We want to find the pressure at which the mean nearest-neighbour distance of GePBr (P6_3mc) reaches 2.5062 Å, within 0.0010 Å. We answer this with calculations using r2SCAN+D3(BJ) in VASP. Only the following settings are possible for the runs: 0, 1, 2 and 3 GPa.

The first run is at 0 GPa. It gives 2.5154 Å. The result was too high, so the setting had to change. From physics, pressure usually brings the atoms closer together. This points to 2 GPa, which gave 2.4992 Å. We draw a straight line through the last two results. It meets the target at about 1.1 GPa. So we run at 1 GPa, the closest available setting, and get 2.5069 Å. So the target of 2.5062 Å is met within the tolerance. It took three runs.